## A search over the biaxial strain in the (001) plane for a target density in Ga2O3 (C2/m)

For Ga2O3 (C2/m), the task is to find the biaxial strain in the (001) plane at which the density comes to 5.65 g/cm³, give or take 0.01 g/cm³. The runs were done with GFN1-xTB in tblite. Since the calculations can only be done at -3, -2, -1 and 0 %, the question really comes down to which of these settings gets closest.

Starting at 0 %, the value is 5.57 g/cm³. The current result is too low, and stretching a crystal usually lowers its density. Putting those two together, the next setting to try was -2 %. It gave 5.73 g/cm³. From the last two runs, a linear estimate gives about -1.0 %. Taking the nearest available setting, -1 %, the result is 5.65 g/cm³. That is within the tolerance, so the search stops here.